# Candidates from crystals of two elements with a required mean nearest-neighbour distance

Which of 11 crystals of two elements has a mean nearest-neighbour distance of 2.82 Å, within 0.03 Å? To find out, we calculate the mean nearest-neighbour distance of one candidate after another with optPBE-vdW in VASP.

Each candidate's mean atomic mass, which is known beforehand, is given below.

```
candidate          mean atomic mass (u)
NbS2 (R3m)                         52.3
PbO (rock salt)                   111.6
NbSe2 (R3m)                        83.6
NbW (Fd-3m)                       138.4
CoGe (P2_13)                       65.8
SnTe2 (CdI2 type)                 124.6
NbO2 (R3m)                         41.6
NiGe (P6/mmm)                      65.7
TiB (I4_1/amd)                     29.3
VW (Fd-3m)                        117.4
NbTe2 (R3m)                       116.0
```

The choice of candidates is guided by earlier results for crystals of two elements, in which a higher mean atomic mass mostly came with a larger mean nearest-neighbour distance.

1. We start with CoGe, which gives 2.38 Å.
2. This is too low, so a crystal with a higher mean atomic mass is next: VW, whose mean atomic mass is 117.4 u. It gives 2.68 Å.
3. To bring the value up, we go to a higher mean atomic mass. The candidate NbW, at 138.4 u, gives 2.81 Å.

Since this is within the tolerance of the target, no further crystals need to be examined.